**Finding the pressure that gives HfV (WC type) a chosen lattice parameter a**

The aim is to find the pressure that gives HfV (WC type) a lattice parameter a of 2.970 Å, to within 0.007 Å. Runs with PET-OMat-S in UPET settle the question. Runs are available only at the following settings: 0, 5, 10 and 20 GPa.

The first run, at 0 GPa, gives 3.021 Å. At this point the value is too high. We know that pressure usually shortens the lattice parameters. Following that, the next choice is 10 GPa, and the result is 2.932 Å. The last two runs, joined by a straight line, give an estimate of about 5.7 GPa. The next run therefore goes to 5 GPa, the nearest available setting, giving 2.974 Å. This result is close enough to the target of 2.970 Å, and the search stops after three runs.